### The net spin moment per atom of crystals of space group P1 and the search for a target value

Which of 11 crystals of space group P1 has a net spin moment per atom of 0.69 μB, within 0.02 μB? To answer this, candidates are calculated one after another with PBEsol in the unnamed plane-wave code.

The table below lists the mean nearest-neighbour distance of every candidate, taken from earlier calculations.

<table>
<tr><th>candidate</th><th>mean nearest-neighbour distance (Å)</th></tr>
<tr><td>CoCuAgRh</td><td>2.51</td></tr>
<tr><td>Co6PtRh4Ir</td><td>2.53</td></tr>
<tr><td>ZrTiV2O8</td><td>1.87</td></tr>
<tr><td>CoCu2Ag2Rh3</td><td>2.54</td></tr>
<tr><td>TiV7O16</td><td>1.83</td></tr>
<tr><td>HfMn3Fe3Si4Ge2</td><td>2.42</td></tr>
<tr><td>Co3Cu2Ag2Rh</td><td>2.49</td></tr>
<tr><td>HfTiV2O8</td><td>1.87</td></tr>
<tr><td>HfMn3Fe3Si5Ge</td><td>2.41</td></tr>
<tr><td>Ti2NbVO8</td><td>1.92</td></tr>
<tr><td>Al3Co8Si5</td><td>2.29</td></tr>
</table>

Among crystals of space group P1, a larger mean nearest-neighbour distance has mostly come with a larger net spin moment per atom in earlier results. The search used this to decide which candidate to try.

The first calculation, for HfMn3Fe3Si4Ge2, gives 0.66 μB. Since the value is too low, the next candidate is Co3Cu2Ag2Rh, with a larger mean nearest-neighbour distance of 2.49 Å. Its result is 0.70 μB. The result matches the target of 0.69 μB within the tolerance, so this crystal is the one sought.